The question here is the biaxial strain in the (0001) plane at which the volume per atom of Ga3In2As5 (R3m) comes to 24.383 Å³, within 0.040 Å³. It is answered by calculations with PET-MAD-S 1.6+D3(BJ) in UPET 0.3.1. Calculations can be done at -0.75, 0, +0.75 and +1.5 % and at no other setting.

At 0 %, the first run gives 24.683 Å³.

It is known that stretching a crystal usually gives it more volume. With the current value too high, the search continues at -0.75 %, which yields 24.403 Å³.

This agrees with 24.383 Å³ to within the tolerance, and the search is complete.